Among 9 crystals of space group C222 that contain oxygen, we seek one whose band gap equals 4.9 eV within 0.1 eV, evaluating the candidates one after another with LDA in CP2K 2026.2.

Values of the mean nearest-neighbour distance from earlier calculations are available for all candidates and appear in the table that follows.

```
candidate  mean nearest-neighbour distance (Å)
TiGe2O6                                 1.7203
Ge2SnO6                                 1.7293
Si2SnO6                                 1.6371
Si2CO6                                  1.4718
TiSi2O6                                 1.6281
Si2GeO6                                 1.6149
GeC2O6                                  1.4112
ZrSi2O6                                 1.6453
Ti2GeO6                                 1.7474
```

Among crystals of space group C222 that contain oxygen, a larger mean nearest-neighbour distance has mostly gone with a smaller band gap in earlier results, which helped direct the search. The search starts with Ti2GeO6, for which the band gap is 3.7 eV. Since the result lies below the target, we turn to a crystal with a smaller mean nearest-neighbour distance, namely ZrSi2O6 (1.6453 Å), which yields 5.0 eV. Its value matches the target of 4.9 eV within the tolerance, so this crystal is the one the search was looking for.